The task is to find the biaxial strain in the (001) plane that brings the volume per atom of Hf3Ti5N8 (P2/m) to 10.60 Å³ within 0.02 Å³. I use r2SCAN in VASP for each run. Only the following settings can be computed: 0, +1, +2 and +3 %.

My first calculation is at 0 %, and the result is 10.34 Å³.

+2 % is the next setting I try, because the value is too low and stretching a crystal usually gives it more volume. It yields 10.61 Å³.

This is within the tolerance, so the search ends here after two runs.